Finding the thickness of a film with (110) faces that gives NbMo (CsCl type) a desired density of states near the Fermi level

At which thickness of a film with (110) faces does the density of states near the Fermi level of NbMo (CsCl type) come to 0.80 states/eV per atom, within 0.01 states/eV per atom? We settle this by calculations with PBEsol in GPAW. Calculations are available only at the following settings: 6.8, 9, 11.3 and 13.6 Å.

At 9 Å, the first run gives 0.87 states/eV per atom. This is too high, and from one run alone we cannot tell which way to go. A second run at 13.6 Å gives 0.80 states/eV per atom. Since this agrees with 0.80 states/eV per atom within the tolerance, the search is complete after two runs.